The search covers 10 crystals of space group R3m, of which one with a band gap of 3.953 eV, to within 0.100 eV, is required. Each candidate is calculated individually with PBE0 in the unnamed code. Prior to these calculations, all structures were relaxed with PBEsol.

The table below gives the mean atomic mass of every candidate, which is known in advance.

```
candidate   mean atomic mass (u)
Zn5Te3S2                    77.4
AlGa4Sb5                    91.5
Ga5AsP4                     54.7
AgSbS2                      73.4
ScZnInO4                    41.3
GaInAs2                     83.6
ZrTiSn2O6                   47.3
AlIn4Sb2P3                  82.3
ZrHfSn2O6                   60.3
ZnGeN2                      41.5
```

Previous results for crystals of space group R3m indicate that the band gap is mostly smaller where the mean atomic mass is higher. This relation informs the selection.

The search begins with ScZnInO4, whose band gap is calculated to be 4.200 eV. The result lies above the target. A candidate with a higher mean atomic mass is therefore selected, namely ZrTiSn2O6, at 47.3 u, and its calculation yields 3.888 eV. ZrTiSn2O6 meets the target with 3.888 eV.